Finding the pressure at which ScNbO4 (P-4m2) reaches a target maximum zone-centre phonon frequency without LO shift

The aim is to find the pressure at which the maximum zone-centre phonon frequency without LO shift of ScNbO4 (P-4m2) equals 687.71 cm⁻¹ to within 4.00 cm⁻¹. I use MACE-MPA-0 calculations carried out with MACE. I could only run calculations at 0, 4, 8 and 16 GPa, so the answer is restricted to these settings.

My first run, at 0 GPa, gives 612.47 cm⁻¹. My first result, obtained at one limit of the settings, was below the target. With only one direction left to explore, I ran 8 GPa next and obtained 651.80 cm⁻¹. Drawing a straight line through the two most recent results, I place the target at about 15.3 GPa. The calculation at 16 GPa, the closest setting available, yields 686.54 cm⁻¹. This matches the target of 687.71 cm⁻¹ within the tolerance, so I stopped the search after three runs.